At which pressure does the lattice parameter c of HfSi2GeO8 (Imm2) reach 5.759 Å, within 0.007 Å? This section answers the question with SevenNet-l3i5 calculations in SevenNet. The runs can only be made at the following settings: 0, 5, 10 and 20 GPa.

At 0 GPa, the first run gives a value of 5.814 Å. To correct a value that is too high, we use the fact that pressure usually shortens the lattice parameters. This leads to 5 GPa, and the run gives 5.796 Å. If we draw a straight line through the last two results, it meets the target at roughly 15.3 GPa. We use the closest setting, 20 GPa, and obtain 5.742 Å. The target lies between the results at 5 GPa and 20 GPa, so the next run is at 10 GPa, between the two. It gives 5.778 Å. Since 10 GPa and 20 GPa are neighbours and their results bracket 5.759 Å without either being close enough, no setting satisfies the tolerance. We report 20 GPa as the closest, with 5.742 Å, and note that linear interpolation gives about 15.3 GPa for the target.